Calculations with SevenNet-l3i5 in SevenNet are used to find at which biaxial strain in the (001) plane the density of ZrHfSn2S8 (C2/m) comes to 4.518 g/cm³, within 0.020 g/cm³. Only the settings -2.4, -1.2, 0, +1.2 and +2.4 % can be used.

We start at -1.2 %. The result is 4.436 g/cm³. So far the value is too low. We know that stretching a crystal usually lowers its density. The search therefore moves to -2.4 % and obtains 4.518 g/cm³. The result meets the target of 4.518 g/cm³ within the tolerance. The search ends after two runs.